Screening crystals of space group Cmmm by maximum zone-centre phonon frequency without LO shift

This search asks which of 11 crystals of space group Cmmm has a maximum zone-centre phonon frequency without LO shift of 175.9 cm⁻¹, within 20.0 cm⁻¹. We calculate the maximum zone-centre phonon frequency without LO shift with MACE-MPA-0 in MACE, one candidate at a time. We already know the mean atomic mass of every candidate, as the following table shows.

| candidate | mean atomic mass (u) |
|---|---|
| FeNiBi2 | 133 |
| Ba2SrSn3O9 | 57 |
| Co2Ni5Pt | 76 |
| CoNi2Pd | 71 |
| TiNbSe4 | 76 |
| VBiSe4 | 96 |
| Pt2PbO3 | 108 |
| W2TeO9 | 53 |
| Hf3WO8 | 71 |
| TaNb3Se8 | 91 |
| CaMgHfGe2 | 78 |

Earlier results for crystals of space group Cmmm show that those with a higher mean atomic mass mostly have a lower maximum zone-centre phonon frequency without LO shift. This guides the choice among the candidates.

The first candidate is Co2Ni5Pt, with a maximum zone-centre phonon frequency without LO shift of 251.7 cm⁻¹.

That is too high, so the next candidate has a higher mean atomic mass: CaMgHfGe2, at 78 u. It gives 237.7 cm⁻¹.

The result exceeds the target. We pick VBiSe4, with a higher mean atomic mass of 96 u, and obtain 199.1 cm⁻¹.

A linear estimate from the last two results places the target near a mean atomic mass of 107 u. The closest remaining candidate is Pt2PbO3, at 108 u, which yields 601.9 cm⁻¹.

With Pt2PbO3, the value moves away from the target, which shows that the mean atomic mass is not the only factor at work. Since the value is too high, we move to a higher mean atomic mass and calculate FeNiBi2 (133 u), which yields 171.1 cm⁻¹.

This crystal meets the target, and the search ends.